# Searching crystals of four elements for a wanted bulk modulus

Task: which of 10 crystals of four elements has a bulk modulus of 99 GPa, within 6 GPa? We calculate the bulk modulus with SevenNet-0 in SevenNet 0.13.0, one candidate at a time.

Earlier calculations give the volume per atom of each candidate. The table lists them.

| candidate | volume per atom (Å³) |
|---|---|
| Zr6Al2CO (C2/m) | 17.74 |
| SiGeSn2O8 (Cmmm) | 10.69 |
| CaFeCO2 (P4/mmm) | 11.01 |
| Hf3Fe3GePb2 (P-6) | 18.02 |
| Si2GeSnO8 (Amm2) | 9.62 |
| Zn6Hg2SeS7 (P3m1) | 22.22 |
| GaCdCuS3 (Cm) | 21.28 |
| MgHg2Te2S (Imm2) | 32.28 |
| AlGa2InO6 (Cm) | 11.47 |
| HfTiCO (R3m) | 11.24 |

Which candidate comes next? For crystals of four elements, earlier results help. A larger volume per atom there mostly means a lower bulk modulus.

We start with Si2GeSnO8. Its bulk modulus comes out as 240 GPa. Too high. We move to a larger volume per atom and choose Zn6Hg2SeS7, whose volume per atom is 22.22 Å³. The result is 61 GPa. A linear estimate from the last two results gives a volume per atom of about 19.55 Å³. Among the crystals left, Hf3Fe3GePb2 is nearest, at 18.02 Å³. It gives 102 GPa. This meets the target: Hf3Fe3GePb2 gives 102 GPa. The search took three runs.